Among 15 crystals that contain gold, we look for a density of 8.364 g/cm³, allowing a tolerance of 0.300 g/cm³. The density is computed with SCAN in VASP, one candidate at a time.

Each candidate's mean atomic mass is available beforehand and is shown below.

| candidate | structure | mean atomic mass (u) |
|---|---|---|
| SrGa2Au3 | P6/mmm | 136 |
| MgAu | P4/nmm | 111 |
| NiAuSn4 | P4/mmm | 122 |
| MgAgAuSn | F-43m | 112 |
| TiAu4 | I4/m | 167 |
| AuS | rock salt | 115 |
| AuPb2 | I4/mcm | 204 |
| Au3AsSe3 | R3c | 129 |
| Sc2Au2GeSn | P-4m2 | 113 |
| NiAuPdSn | P3m1 | 120 |
| Zr3Au | Pm-3n | 118 |
| MnAu4 | I4/m | 169 |
| Mg2CdAu | Heusler | 89 |
| AuIrGe2 | Pmn2_1 | 134 |
| Li2GaAu | F-43m | 70 |

For crystals that contain gold, earlier results indicate that the density is mostly higher when the mean atomic mass is higher. The search makes use of this.

We start with NiAuSn4, which gives 9.139 g/cm³. The result lies above the target. Moving to a lower mean atomic mass, we calculate Sc2Au2GeSn (mean atomic mass 113 u) and find 8.935 g/cm³. The last two results define a straight line that reaches the target at a mean atomic mass of about 88 u. The nearest candidate still available is Mg2CdAu, with 89 u, and its result is 8.235 g/cm³. This value agrees with the target of 8.364 g/cm³ within the tolerance, so this crystal is the one looked for.